## Finding the biaxial strain in the (10-10) plane that gives Mg3ZnO4 (R-3m) a target volume per atom

Question: at which biaxial strain in the (10-10) plane does the volume per atom of Mg3ZnO4 (R-3m) reach 9.18 Å³, within 0.02 Å³? We answer it with calculations using PET-OMat-S+D3(BJ) in UPET. The available settings are -2.25, -1.5, -0.75 and 0 %. There are no runs at any other setting.

Starting point: 0 %, which gives 9.50 Å³. Current value: too high. The physics says that stretching a crystal usually gives it more volume, so the next setting is -1.5 %, and it yields 9.29 Å³.

A linear estimate from the last two runs gives about -2.29 %. The closest available setting is -2.25 %, and it gives 9.19 Å³. That is within the tolerance, so the search stops here.